Target: minimum direct gap of 1.76 eV, within 0.09 eV, among 13 crystals of space group P4/mmm. Method r2SCAN, program VASP 6.6.1, one candidate per run. For reference, the formation energy of each candidate, known from previous calculations, is tabulated here.

| candidate | formation energy (eV/atom) |
|---|---|
| BaSr2Sn3O9 | -2.4871 |
| TaBrO2 | -2.3469 |
| CsSnBrCl2 | -1.5605 |
| InBi2BrO4 | -1.4998 |
| LiHf2AlO6 | -2.6063 |
| CsLaSn2O6 | -2.3262 |
| YAl5N6 | -1.3302 |
| Ca2ScTaO6 | -3.3579 |
| CaZrAl2O6 | -3.2790 |
| K3TaNb2O9 | -2.8635 |
| Pb2TeSe | -0.5619 |
| CaCdO2 | -2.2705 |
| CaHfAl2O6 | -3.2576 |

Previous results show that, for crystals of space group P4/mmm, the formation energies and minimum direct gaps mostly move in opposite directions: a higher formation energy goes with a smaller minimum direct gap. The choice was made accordingly.

1. For Ca2ScTaO6, taken first, the minimum direct gap is found to be 2.39 eV.
2. Since the result is too high, K3TaNb2O9 follows, its formation energy being higher at -2.8635 eV/atom. It gives 2.44 eV.
3. K3TaNb2O9 does not follow the rule of thumb: its result moved away from the target. Factors besides the formation energy matter. Search continued. Since the result is too high, CaCdO2 follows, its formation energy being higher at -2.2705 eV/atom. It gives 1.76 eV.

This crystal is the one sought, and the search ends here.